Dependence of the mean nearest-neighbour distance of ScHfCu2 (P4/mmm) on share of Cu replaced by Ag

Problem: find the share of Cu replaced by Ag at which the mean nearest-neighbour distance of ScHfCu2 (P4/mmm) reaches 2.9612 Å within 0.0090 Å. The mean nearest-neighbour distance is calculated with PET-OMat-S in UPET 0.3.1. The set of permitted settings is restricted to 0, 25, 75 and 100 %.

A first calculation at 25 % returns 2.8161 Å. Too low. With one point the direction is undetermined, so the next run is at 100 %: 2.9632 Å. The result lies within the tolerance, so the search ends here. Exact 2.9612 Å: about 99.0 %, by interpolation between runs.